## Matching a target electron affinity within films that contain selenium

This search covers 14 films that contain selenium. It looks for an electron affinity of 4.16 eV, within 0.08 eV. Each run is a PBEsol calculation in VASP 6.6.1 for a single candidate.

The band gap of each candidate is known from earlier calculations. The values are listed below.

\begin{tabular}{lrrr}
\hline
candidate & crystal structure & film & band gap (eV) \\
\hline
MgHg2SeS2(11-20) & P3m1 & 8.4 Å & 1.234 \\
CuAgSnSe3(010) & Cm & 4.1 Å & 0.599 \\
PbSe(001) & rock salt & 15.2 Å & 0.584 \\
NaGdSeS(11-20) & R3m & 4.1 Å & 1.883 \\
LaBiSe2O(100) & P4/nmm & 8.2 Å & 0.731 \\
ZnHgSeS(11-20) & R3m & 4.0 Å & 1.820 \\
ScTlSe2(11-20) & R-3m & 7.8 Å & 1.274 \\
MnZnSe2(11-20) & P3m1 & 6.1 Å & 0.399 \\
RbLiSe(100) & P4/nmm & 6.8 Å & 1.859 \\
CaSe(001) & rock salt & 8.8 Å & 2.113 \\
Zr3Sn3Se2S10(110) & – & 8 Å, Se at the surface & 0.732 \\
Cd5Te4Se(100) & I-4m2 & 4.5 Å & 1.728 \\
GePb4Te4Se(11-20) & R3m & 6.6 Å & 0.482 \\
Zn6TeSe3S2(100) & C2 & 11.9 Å & 1.630 \\
\hline
\end{tabular}

Earlier results for films that contain selenium show a trend. Those with a larger band gap mostly have a smaller electron affinity. This guides the choice of candidates.

1. First, PbSe(001) is tried. Its electron affinity is 3.87 eV.
2. The value lies below the target. So the next candidate should have a smaller band gap. MnZnSe2(11-20) is chosen, at 0.399 eV. Its result is 4.63 eV.
3. A straight line through the last two results puts the target at a band gap of about 0.513 eV. Among those left, GePb4Te4Se(11-20) comes nearest, at 0.482 eV. It gives 4.14 eV.

This crystal is the one sought. The search ends after three runs.